**Search among crystals that contain scandium for a specified effective hole mass**

An effective hole mass of 0.7 mₑ, to within 0.1 mₑ, is sought among 9 crystals that contain scandium. One candidate at a time is calculated with optB88-vdW in VASP. The calculations were performed on structures previously relaxed at the PBEsol level. The table below lists the candidates together with their band gap, as obtained in earlier calculations.

```
candidate  structure  band gap (eV)
ScAgO2      P6_3/mmc           2.32
LuScSi2O7         C2           4.79
ScAlN2        Pna2_1           2.58
YScAl2O6      P4/mmm           1.82
ScH2F         P4/mmm           2.21
ScInSi2O7         C2           3.66
Sc2AlGaO6      P-6m2           3.27
Sc3Al2N5        C2/m           0.54
ScAlO3           R3c           4.76
```

Earlier results for crystals that contain scandium show that a larger band gap mostly goes with a larger effective hole mass. This is used to guide the choice of candidates.

The first crystal calculated is ScInSi2O7, with an effective hole mass of 2.3 mₑ.

Since the result is too high, a smaller band gap is required. The candidate Sc3Al2N5 (0.54 eV) gives 0.4 mₑ.

The value falls short of the target. Next, YScAl2O6 is chosen for its larger band gap (1.82 eV), and 0.7 mₑ is obtained.

The search is ended here, since this crystal is the one sought. It was found after three runs.